The lattice parameter b of Sr3ZrHfTiO9 (Amm2) as a function of pressure: work so far

At which pressure does Sr3ZrHfTiO9 (Amm2) reach a lattice parameter b of 5.5583 Å, within 0.0050 Å? We settle this with LDA calculations done in VASP. We can run the calculation at 0, 3, 6 and 12 GPa, but not at settings between these values.

At 0 GPa, the starting point, the result is 5.6662 Å.

Our current value was too high. Physics helps here: pressure usually shortens the lattice parameters. That fixes the side of the next setting, 6 GPa, and the run there gave 5.6085 Å.

A linear estimate from the two most recent runs gives about 11.2 GPa. The nearest available setting is 12 GPa, which yields 5.5580 Å.

That meets the target of 5.5583 Å within the tolerance, which ends the search after three runs.

For reference, all of these runs are collected in the following table in the order they were carried out.

```
pressure (GPa),b (Å)
0,5.6662
6,5.6085
12,5.5580
```